Screening crystals of space group Cm for a given transverse speed of sound

We search 13 crystals of space group Cm for a transverse speed of sound of 5.13 km/s, within 0.10 km/s, calculating one candidate at a time with GFN1-xTB in tblite.

The candidates and their known mean atomic masses are as follows.

<table>
<tr><th>candidate</th><th>mean atomic mass (u)</th></tr>
<tr><td>Al2GaAs3</td><td>58.1</td></tr>
<tr><td>SiGe3</td><td>61.5</td></tr>
<tr><td>Al3Ga2InP6</td><td>43.4</td></tr>
<tr><td>HfSi4C5</td><td>35.1</td></tr>
<tr><td>Ga6SbAsP4</td><td>61.6</td></tr>
<tr><td>Si3SnC4</td><td>31.4</td></tr>
<tr><td>Al5Ga3As4P4</td><td>48.0</td></tr>
<tr><td>Al6SbAsP4</td><td>40.2</td></tr>
<tr><td>Al4GaIn3As2P6</td><td>53.6</td></tr>
<tr><td>AlGa6As5P2</td><td>63.0</td></tr>
<tr><td>In6SbAsP4</td><td>84.1</td></tr>
<tr><td>Be6Te5Se</td><td>64.3</td></tr>
<tr><td>Si4SnC5</td><td>29.1</td></tr>
</table>

Within crystals of space group Cm, earlier results link a higher mean atomic mass to a lower transverse speed of sound in most cases. This points the search to the next candidate.

Starting with Al5Ga3As4P4, we obtain a transverse speed of sound of 2.62 km/s. The last value is too low. A lower mean atomic mass points to Si4SnC5, at 29.1 u, which gives 5.41 km/s. Based on a straight line through the last two values, the target lies at a mean atomic mass of approximately 31.0 u. The closest candidate not yet calculated is Si3SnC4, at 31.4 u, and its result is 5.08 km/s. Its value matches the target of 5.13 km/s within the tolerance, so this is the crystal the search looked for.